At which strain along [001] under uniaxial stress does the transverse strain of BiClO (P4/nmm) reach 0.398 %, within 0.060 %? Calculations with LDA in SIESTA answer this. Calculations are available only at -2, -1, +1 and +2 %.

A first run at +2 % yields −0.457 %.

The value so far is too low. Since a crystal that is stretched in one direction usually shrinks across it, the next setting is +1 %, which gives −0.233 %.

Through the last two results, a straight line meets the target at about −1.8 %, so the next run is at −2 %. It gives 0.546 %.

A linear estimate from the last two runs puts the target near −1.4 %. The closest available setting is −1 %, which gives 0.257 %.

No setting meets the target of 0.398 %. It lies between the results for −2 % and −1 %, and the closer of these is −1 % with 0.257 %. Linear interpolation places the target near −1.5 %.